The question addressed here is at which share of Li replaced by K the density of LiBr (rock salt) reaches 3.649 g/cm³, within 0.040 g/cm³, and it is answered by PBEsol calculations in Quantum ESPRESSO. Calculations are available only at 0, 25, 50, 75 and 100 %, so the answer can be given only in terms of these settings.

The first setting tried is 100 %, which gives 2.841 g/cm³. The opening run used a setting at the limit of the range, and its value turned out to be too low. This left only one side of the range open, so the search moved on to 50 %, where the value was 2.970 g/cm³.

The last step went in the right direction but not far enough, so the next run is made further on, at 25 %, giving 3.165 g/cm³. Continuing in the same direction, since the last step did not go far enough, the next run at 0 % gives 3.642 g/cm³. This falls within the tolerance around the target of 3.649 g/cm³, so the search closes after four runs.